Tuning the mean nearest-neighbour distance of GaInAs2 (P-4m2) through the share of As replaced by P

The mean nearest-neighbour distance of GaInAs2 (P-4m2) should come to 2.556 Å, within 0.005 Å. I searched for the share of As replaced by P that does this, using PET-OMat-S in UPET 0.3.1. The calculations can only be done at 0, 25, 50, 75 and 100 %, so those are the values to pick from.

I started at 25 %. That gave 2.499 Å. The value was too low. With one point I didn't know the direction, so I tried 50 %. That gave 2.481 Å.

The last step moved away from the target. Next was 0 %, in the other direction. That gave 2.557 Å. This lies within the tolerance of the target. The search took three runs.